## Screening crystals of space group P31c for a target minimum direct gap

The 11 crystals of space group P31c are searched for a minimum direct gap of 4.2 eV, within 0.1 eV, by calculating one candidate at a time with r2SCAN in VASP. The table lists the mean nearest-neighbour distance of each candidate, as obtained in earlier calculations.

| candidate | mean nearest-neighbour distance (Å) |
|---|---|
| AlGa2Ag3S6 | 2.419 |
| Si3N4 | 1.727 |
| KAlSnO4 | 1.936 |
| Sn3N4 | 2.031 |
| Ge3N4 | 1.834 |
| KAlGeO4 | 1.913 |
| KAlSiO4 | 1.826 |
| Zr3Si3N8 | 1.823 |
| Hf3Si3N8 | 1.816 |
| Si3Ge3N8 | 1.760 |
| Bi2O3 | 2.130 |

In earlier results for crystals of space group P31c, the minimum direct gap is mostly smaller where the mean nearest-neighbour distance is larger. Candidates are chosen accordingly.

The search starts with Si3N4, whose minimum direct gap comes out as 5.4 eV. Too high. Next is KAlSnO4, whose mean nearest-neighbour distance is larger at 1.936 Å, giving 3.3 eV. A linear estimate from the last two results places the target near a mean nearest-neighbour distance of 1.846 Å. The closest remaining candidate is Ge3N4, at 1.834 Å, giving 2.8 eV. The result for Ge3N4 goes the wrong way, showing that mean nearest-neighbour distance is not all that counts. The search continues. Since the value is too low, the search moves to a smaller mean nearest-neighbour distance: Si3Ge3N8 (1.760 Å), giving 4.2 eV. With the result inside the tolerance of the target, this crystal is the one sought. The search took four runs.